### Target surface energy within films with (010) faces that contain selenium

This search covers 12 films with (010) faces that contain selenium. It seeks a surface energy of 0.25 J/m² (tolerance 0.03 J/m²) and calculates it with r2SCAN in the unnamed plane-wave code for one candidate at a time.

For each candidate, the mean nearest-neighbour distance from earlier calculations is as follows.

```
candidate           crystal structure    film  mean nearest-neighbour distance (Å)
Mg2CdSe3(010)                      Cc  19.0 Å                                2.562
Cu2SiSe3(010)                      Cc  11.6 Å                                2.299
Mg2CdSeS2(010)                 Cmc2_1   7.1 Å                                2.417
Ag2SnTe2Se(010)                Cmc2_1  20.1 Å                                2.679
La2SeNF(010)                     C2/m   8.1 Å                                2.408
Sc2Ge2Te4Se(010)                   Cm   8.6 Å                                2.705
Cu2GeSe3(010)                      Cc   6.0 Å                                2.368
RuPSe(010)                     P2_1/c  11.8 Å                                2.340
TlAgSe(010)                      Pnma   9.2 Å                                2.753
MgSn2Pb2Se5(010)                 Imm2  12.0 Å                                2.754
Sc2GeTe3Se(010)                  Imm2  14.5 Å                                2.713
Li3AlGa2Se3S3(010)                 Cm   5.5 Å                                2.354
```

Guide for films with (010) faces that contain selenium, from earlier results: a larger mean nearest-neighbour distance mostly comes with a lower surface energy.

The first candidate is Cu2SiSe3(010). Its surface energy comes out at 0.38 J/m². Above the target. A larger mean nearest-neighbour distance is tried with Cu2GeSe3(010) (2.368 Å), which gives 0.37 J/m². Too high. Next comes Mg2CdSeS2(010), with a larger mean nearest-neighbour distance of 2.417 Å, giving 0.51 J/m². Against the rule of thumb, Mg2CdSeS2(010) moved the result away from the target, so mean nearest-neighbour distance alone does not decide. The search continues. Since the result is above the target, Mg2CdSe3(010) is chosen next for its larger mean nearest-neighbour distance of 2.562 Å. Its result is 0.46 J/m². The result exceeds the target, so the search moves to a larger mean nearest-neighbour distance: Sc2Ge2Te4Se(010) (2.705 Å) yields 0.24 J/m². This is the crystal that was sought, and the search ends.